Target: a minimum direct gap of 3.435 eV, within 0.200 eV. The candidates are 10 crystals of three elements. Their minimum direct gap is calculated one by one with HSE06 in the unnamed code. The geometries were not relaxed in these runs. They had been relaxed with r2SCAN before. The mean atomic mass of every candidate is already known. It is listed below.

\begin{tabular}{lr}
\hline
candidate & mean atomic mass (u) \\
\hline
Sc2Si2O7 (C2/m) & 23 \\
CuSi2P3 (Imm2) & 35 \\
HgGeS (P3m1) & 102 \\
ZnCd5Se6 (P3m1) & 92 \\
CaZnO2 (P-4m2) & 34 \\
In3As2P (Pmm2) & 88 \\
Al5CuSe8 (F-43m) & 59 \\
InCuSe2 (P-4m2) & 84 \\
ScAlO3 (C2/c) & 24 \\
PtSi3P2 (P1) & 57 \\
\hline
\end{tabular}

Earlier results for crystals of three elements show a trend. Those with a higher mean atomic mass mostly have a smaller minimum direct gap. This guides the choice. The rule applies only to crystals of three elements. A first calculation for HgGeS gives 1.868 eV. That is too low. The next candidate has a lower mean atomic mass. It is InCuSe2, with a mean atomic mass of 84 u. It gives 0.682 eV. With InCuSe2, the result drifted away from the target. So the mean atomic mass is only a rough guide. The search goes on. With the result below the target, CuSi2P3 is calculated next, as its mean atomic mass of 35 u is lower. This yields 0.292 eV. The value for CuSi2P3 lies further off than before. Other things besides the mean atomic mass matter. The search proceeds. Since the result is below the target, a crystal with a lower mean atomic mass comes next. Sc2Si2O7, at 23 u, gives 6.580 eV. This lies above the target. The search moves to a higher mean atomic mass. The candidate is CaZnO2 (34 u), and it gives 3.483 eV. The match is found. The search ends here, after five runs.